For LiAlSi (half-Heusler), I searched for the pressure that sets its maximum zone-centre phonon frequency without LO shift to 394 cm⁻¹, within 3 cm⁻¹, using PBEsol in GPAW. The settings available to me were limited to 0, 2.5, 5, 7.5 and 10 GPa.

I started at 0 GPa and got 372 cm⁻¹. Because I had started at an extreme setting and fallen short, there was only one direction left to go. I moved to 5 GPa and obtained 409 cm⁻¹. The linear estimate from the last two runs is about 3.0 GPa. The nearest setting I can use is 2.5 GPa, which gives 392 cm⁻¹. This is within the tolerance, so the search is over.